The question for FeNi3 (I4/mmm) is at which strain along [110] under uniaxial stress its mean nearest-neighbour distance reaches 2.4377 Å, within 0.0010 Å. We are answering it with EAM calculations in LAMMPS. For now, the set of settings we can run is limited to -0.75, 0, +0.75 and +1.5 %.

The first run, at +0.75 %, gives 2.4358 Å. Our current value is too low, and stretching a crystal usually moves its atoms apart. That tells us which side to search, so the next setting was +1.5 %, giving 2.4384 Å. With that inside the tolerance, we can stop. The search used two runs altogether. For exactly 2.4377 Å, interpolation between the runs gives a setting of about +1.298 %.